### Finding a crystal with a chosen density among crystals of space group P-43m that contain oxygen

The question is which of 15 crystals of space group P-43m that contain oxygen has a density of 2.301 g/cm³, within 0.200 g/cm³. I calculate the density for one candidate at a time with PBE in VASP.

Known beforehand is the mean atomic mass of each candidate, as listed here:

```
candidate    mean atomic mass (u)
Na5Li3O4                       17
Hf4Si3GeO16                    47
CaZn3O4                        38
Zn4S3O                         47
Zn3CdO4                        47
Zn4Se3O                        64
Hf4SiGe3O16                    51
Ag4SO                          80
Hf3GeO8                        61
Zr3TiO8                        37
ZnCd3O4                        58
Hf3SnO8                        65
MgZn3O4                        36
Zn4TeO3                        55
Zr4H7O                         32
```

Earlier results for crystals of space group P-43m that contain oxygen show that those with a higher mean atomic mass mostly have a higher density. I use this to guide the choice of the next candidate.

Run 1: Zn4TeO3, with a density of 5.739 g/cm³.

The last value is too high. I continue with MgZn3O4, whose mean atomic mass of 36 u is lower, and get 4.788 g/cm³.

Since the result exceeds the target, I choose Na5Li3O4, with a lower mean atomic mass of 17 u. It yields 2.217 g/cm³.

The result is close enough to 2.301 g/cm³, so this crystal is my answer.